For ScN (rock salt), we vary the thickness of a film with (001) faces until the electron affinity matches 2.83 eV to within 0.03 eV, calculated with PBE in VASP 6.6.1. The accessible settings are restricted to 4.5, 6.8, 9 and 11.3 Å.

The first run, at 6.8 Å, gives 3.33 eV.

This is too high, and one run does not show which direction lowers it. A second run at 11.3 Å gives 3.52 eV.

That step was in the wrong direction. A run on the opposite side, at 4.5 Å, yields 2.85 eV.

The result is close enough to the target of 2.83 eV, so no further runs are needed.

The runs, in the order carried out, are collected in the following table.

| thickness (Å) | electron affinity (eV) |
|---|---|
| 6.8 | 3.33 |
| 11.3 | 3.52 |
| 4.5 | 2.85 |